Candidate search for a given mean nearest-neighbour distance among crystals of four elements

Which of 14 crystals of four elements has a mean nearest-neighbour distance of 2.1146 Å, within 0.0300 Å? The mean nearest-neighbour distance is calculated with MACE-MPA-0 in MACE for one candidate at a time. The table lists the mean atomic mass of each candidate, known beforehand.

| candidate | mean atomic mass (u) |
|---|---|
| ZrTiMoN3 (I4mm) | 46.2 |
| GaIn4As3P2 (R3m) | 81.6 |
| TiTaWN3 (P-62m) | 75.8 |
| YSc3B2N6 (Cm) | 27.5 |
| ZrHf2TiO8 (P2) | 52.0 |
| Pb2ClOF (Cmme) | 97.0 |
| Mg4HfSnO8 (P2/m) | 37.3 |
| MnFe3Ni5Pt3 (Pmmm) | 91.8 |
| KScTi2O6 (I-42m) | 27.6 |
| Ta5NbCN2 (P1) | 115.3 |
| LaNiBN (P4/nmm) | 55.6 |
| ZrHfMo2C4 (C2/m) | 63.7 |
| Ni5Pd2IrSi8 (Cm) | 57.7 |
| LiPb2IO6 (Fm-3m) | 64.4 |

Earlier results for crystals of four elements show that those with a higher mean atomic mass mostly have a larger mean nearest-neighbour distance. This guides the choice of candidates.

The first candidate is GaIn4As3P2, with a mean nearest-neighbour distance of 2.5871 Å. Above target. Mg4HfSnO8, whose mean atomic mass is lower at 37.3 u, gives 2.0584 Å. From a straight line through the last two points, the target corresponds to a mean atomic mass of about 42.0 u. ZrTiMoN3, at 46.2 u, comes nearest among those left and yields 2.1119 Å. This is the crystal that was sought. The search ends.